Target density for IrO2 (rutile) through adjustment of the strain along [001] under uniaxial stress

Using SCAN in VASP, we look for the strain along [001] under uniaxial stress at which the density of IrO2 (rutile) equals 11.75 g/cm³ to within 0.01 g/cm³. We can run the calculation at -2, -1, 0, +1 and +2 %, and at no other setting.

The first run, at -2 %, gives 11.78 g/cm³.
The result so far is too high, and stretching a crystal usually lowers its density. On that basis the search continues with -1 %, which returns 11.75 g/cm³.
This meets the target of 11.75 g/cm³ within the tolerance, so no further runs are needed.